### Finding the strain along [0001] under uniaxial stress at which ZnS (P3m1) reaches a given band gap

The problem is to find the strain along [0001] under uniaxial stress at which the band gap of ZnS (P3m1) reaches 2.040 eV, within 0.004 eV. Calculations with PBEsol in GPAW 26.7.0 are used to answer it. Runs may be carried out at -3.6, -2.4, -1.2 and 0 %, and at no other settings.

We begin at 0 %, which yields 2.094 eV. The first run was made at the extreme setting, and the value obtained is too high. Only settings on one side remain, so -1.2 % is taken next. It gives 2.080 eV. From a linear estimate based on the last two runs, the target should be reached at about -4.6 %. The run at -3.6 %, the nearest possible setting, gives 2.007 eV. A linear estimate from the last two results places the target near -2.5 %. We therefore run at -2.4 %, the nearest setting available, and obtain 2.043 eV. This lies within the tolerance of the target, and the search ends here after four runs.